## Selenium-doped crystals: screening by change in volume per atom

Target change in volume per atom: −1.575 %, within 0.200 %. Candidates: 12 selenium-doped crystals. Calculated one by one, PET-OMAD-S, UPET.

Each candidate already has a calculated distance to the site's neighbours. The values are below.

```
candidate  crystal structure                      defect  mean distance to neighbours (Å)
Al5AsP4                  R3m  Se-doped, cell of 40 atoms                           2.5155
In6AsP5                 P3m1  Se-doped, cell of 36 atoms                           2.7318
TaW3C4                  Pmm2  Se-doped, cell of 32 atoms                           2.3745
CdTe                  P3_121  Se-doped, cell of 24 atoms                           2.6881
NbAu3Te4               P-43m  Se-doped, cell of 32 atoms                           2.5564
WN                   WC type  Se-doped, cell of 36 atoms                           2.4158
Te                    P3_221  Se-doped, cell of 27 atoms                           2.7410
Hf2CN                     C2  Se-doped, cell of 36 atoms                           2.5046
PdPtTe4                P-3m1  Se-doped, cell of 24 atoms                           2.5827
Sn2TeS                  R-3m  Se-doped, cell of 28 atoms                           2.9715
Ga3AsPN                 P3m1  Se-doped, cell of 24 atoms                           2.4634
Mo3PC2                   R32  Se-doped, cell of 24 atoms                           2.4408
```

We pick using a trend seen before in selenium-doped crystals. Those with a larger distance to the site's neighbours mostly have a smaller change in volume per atom. The trend is not assumed beyond selenium-doped crystals.

1. Se-doped PdPtTe4 first. Result: −0.897 %.
2. Too high. Next comes Se-doped CdTe, whose distance to the site's neighbours is larger at 2.6881 Å. Its result is −1.605 %.

The crystal we looked for is found. The search ends.